Using PBEsol in VASP, I vary the share of In replaced by Ga until the Debye temperature of InP (zinc blende) is 430.3 K to within 7.0 K. For this, I am restricted to runs at 0, 25, 50, 75 and 100 %.

I started at 75 % and got 387.6 K.
Below target. One run is not enough to choose a direction, so next is 25 %, giving 321.0 K.
Wrong direction. Next is 100 %, on the other side, which gives 434.5 K.
Good enough: the result is within tolerance, and I made three runs in total.
Between the runs, an interpolation puts exactly 430.3 K at about 97.8 %.